### Setting the minimum direct gap of SrO (rock salt) by varying the pressure

At which pressure does the minimum direct gap of SrO (rock salt) reach 5.045 eV, within 0.007 eV? Runs with HSE06@PBE in GPAW 26.7.0 answer this. Geometries come from a prior relaxation with PBEsol. The choice is limited to 0, 3, 6, 9 and 12 GPa, since calculations are possible at these settings and at no others.

A first run at 6 GPa yields 5.025 eV.

Since the result is too low and a single run says nothing about direction, 3 GPa is tried next. The result is 5.061 eV. No available setting meets the tolerance. The target of 5.045 eV falls between the results of the adjacent settings 3 GPa and 6 GPa, with 3 GPa the closer at 5.061 eV. By linear interpolation the target would be reached at about 4.3 GPa.